A bulk modulus of 69 GPa, within 5 GPa, is the target of this search among 12 crystals that contain aluminium. For each candidate, the bulk modulus is obtained from a separate PBEsol calculation in the unnamed code.

For each candidate, the formation energy obtained in earlier calculations is shown below.

| candidate | structure | formation energy (eV/atom) |
|---|---|---|
| Zr5HfAl2N2 | Amm2 | -1.063 |
| Zn2AlCuS4 | I-42m | -0.836 |
| Sc2AlGa4InO12 | P1 | -2.393 |
| AlIn5As2P4 | Cm | -0.252 |
| Al6GaBP8 | F-43m | -0.437 |
| ZnAl2Te4 | P-42m | -0.404 |
| Zn2AlInO5 | P6_3/mmc | -1.951 |
| Al4Ni3Ru | Im-3m | -0.680 |
| AlGa5N6 | P3m1 | -0.731 |
| Al5Pd | I4/mcm | -0.321 |
| AlGa2In3As2P4 | Cm | -0.288 |
| Al4Rh3Ru | Im-3m | -1.026 |

For crystals that contain aluminium, it is known from earlier results that a higher formation energy is mostly accompanied by a lower bulk modulus. This trend is used to select the next candidate.

As the first candidate, AlGa5N6 is calculated, and its bulk modulus comes out as 191 GPa.

This result is above the target, so a crystal with a higher formation energy is taken next: AlGa2In3As2P4, whose formation energy is -0.288 eV/atom. It gives 70 GPa.

This crystal is therefore accepted as the one looked for, and the search is concluded.